Screening of crystals that contain nickel by density of states near the Fermi level

The aim was to find which of 12 crystals that contain nickel had a density of states near the Fermi level of 0.328 states/eV per atom, within 0.030 states/eV per atom. The density of states near the Fermi level was calculated with BLYP in VASP 6.6.1 for one candidate at a time. The calculations used structures that had previously been relaxed with PBEsol.

For all candidates, the mean atomic mass was available beforehand. The values are listed below.

<table>
<tr><th>candidate</th><th>structure</th><th>mean atomic mass (u)</th></tr>
<tr><td>Ni2PdPtGe4</td><td>Pm</td><td>88.7</td></tr>
<tr><td>Ni2CuSn</td><td>Ama2</td><td>74.9</td></tr>
<tr><td>MnFeNi3Pd3</td><td>Pmmm</td><td>75.8</td></tr>
<tr><td>NiSn</td><td>Pnma</td><td>88.7</td></tr>
<tr><td>NiPdGe2</td><td>P2_1/m</td><td>77.6</td></tr>
<tr><td>MnFeNi5Ru</td><td>Pmm2</td><td>63.2</td></tr>
<tr><td>MnFeCoNi5</td><td>Pmm2</td><td>57.9</td></tr>
<tr><td>TiNiTe4</td><td>P2/m</td><td>102.8</td></tr>
<tr><td>MnFeNi5Pt</td><td>Pmm2</td><td>74.9</td></tr>
<tr><td>NiPdGe2</td><td>Pmc2_1</td><td>77.6</td></tr>
<tr><td>FeCoNiPd</td><td>Pmmm</td><td>70.0</td></tr>
<tr><td>Co2NiCu</td><td>Cm</td><td>60.0</td></tr>
</table>

Among crystals that contain nickel, a higher mean atomic mass had been found mostly to go with a lower density of states near the Fermi level in earlier results. The search made use of this trend.

The first calculation, for NiSn, yielded 0.279 states/eV per atom.

To raise the result, a candidate with a lower mean atomic mass was selected, namely NiPdGe2 (P2_1/m) (77.6 u). It gave 0.315 states/eV per atom.

The value agreed with the target of 0.328 states/eV per atom, so this crystal was taken as the one sought.